Our question is at what biaxial strain in the (010) plane the density of MgSiO3 (Pbcn) reaches 3.23 g/cm³, allowing a tolerance of 0.01 g/cm³. To answer it, we run calculations with LDA in VASP. Only -4.5, -3, -1.5 and 0 % are available as settings for the runs, and any answer must be chosen from among them.

Our first calculation, at 0 %, yields 3.18 g/cm³. With a value that is too low, we can use what physics tells us to pick the next setting. In this case stretching a crystal usually lowers its density, which points toward -3 %, and that setting gives 3.28 g/cm³. A linear estimate from the last two runs points to roughly -1.5 %. The nearest setting we can use is -1.5 %, which gives 3.23 g/cm³. This is close enough to 3.23 g/cm³ to count as a match, so no further runs are needed. In total we made three runs.